Which of the indium-doped crystals has the wanted change in volume per atom

This search goes through 11 indium-doped crystals for a change in volume per atom of 3.1 %, within 0.1 %. PET-OMAD-S calculations in UPET treat one candidate at a time.

The table lists the distance to the site's neighbours of each candidate, taken from earlier calculations.

| candidate | crystal structure | defect | mean distance to neighbours (Å) |
|---|---|---|---|
| WSiC2 | P6_3mc | In-doped, cell of 32 atoms | 2.17 |
| ZnGeO3 | R3c | In-doped, cell of 40 atoms | 2.07 |
| Cu3Sn | P6_3/mmc | In-doped, cell of 24 atoms | 2.72 |
| Cd4HgTe5 | I-4 | In-doped, cell of 30 atoms | 2.82 |
| GeO2 | P4_2/mnm | In-doped, cell of 24 atoms | 2.07 |
| Si9Sn5 | R3m | In-doped, cell of 42 atoms | 2.59 |
| Zn2SeS | P-4m2 | In-doped, cell of 32 atoms | 2.49 |
| Au | fcc | In-doped, cell of 27 atoms | 2.89 |
| CaGaAgSb2 | P3m1 | In-doped, cell of 30 atoms | 3.49 |
| SiGe3 | P2/m | In-doped, cell of 32 atoms | 2.55 |
| Ge7Sn | P3m1 | In-doped, cell of 32 atoms | 2.57 |

Among indium-doped crystals, a larger distance to the site's neighbours has mostly gone with a smaller change in volume per atom in earlier results. The choice follows this trend.

1. In-doped SiGe3 comes first. Its change in volume per atom is 1.4 %.
2. Below the target. In-doped WSiC2 has a smaller distance to the site's neighbours, 2.17 Å, and gives 3.1 %.

This crystal meets the target of 3.1 %, and the search ends after two runs.